### Matching a target formation energy among crystals with the cubic perovskite structure

The aim is to find, among 8 crystals with the cubic perovskite structure, one whose formation energy is -1.32 eV/atom within 0.08 eV/atom. Candidates are done one at a time, with PBE in GPAW.

The candidates and their volumes per atom from earlier calculations are listed in the table.

```json
[
  {"candidate": "ZrGeO3", "volume per atom (Å³)": 14.0},
  {"candidate": "RbVF3", "volume per atom (Å³)": 15.1},
  {"candidate": "BaZrO3", "volume per atom (Å³)": 15.1},
  {"candidate": "LuFeTe3", "volume per atom (Å³)": 27.3},
  {"candidate": "CaZrO3", "volume per atom (Å³)": 14.1},
  {"candidate": "SrZrO3", "volume per atom (Å³)": 14.4},
  {"candidate": "KSnF3", "volume per atom (Å³)": 20.8},
  {"candidate": "CsTlF3", "volume per atom (Å³)": 21.9}
]
```

The candidates are crystals with the cubic perovskite structure. In earlier results for such crystals, a larger volume per atom mostly went with a higher formation energy. This rule guides the search.

First comes RbVF3, with a formation energy of -2.61 eV/atom.

This is below the target. A candidate with a larger volume per atom is needed, and LuFeTe3 (27.3 Å³) is chosen. It gives 0.01 eV/atom.

A linear estimate from the last two results gives a volume per atom of about 21.1 Å³. The nearest remaining candidate is KSnF3, with 20.8 Å³. Its result is -2.39 eV/atom.

A straight line through the last two results reaches the target at a volume per atom near 23.7 Å³. The closest candidate still left is CsTlF3 (21.9 Å³), which gives -2.18 eV/atom.

After four runs, the search stops here. The wanted crystal should have a volume per atom from 21.9 Å³ to 27.3 Å³. This follows from the results so far and the search rule. No remaining candidate lies in that window. The closest result was for CsTlF3, with -2.18 eV/atom.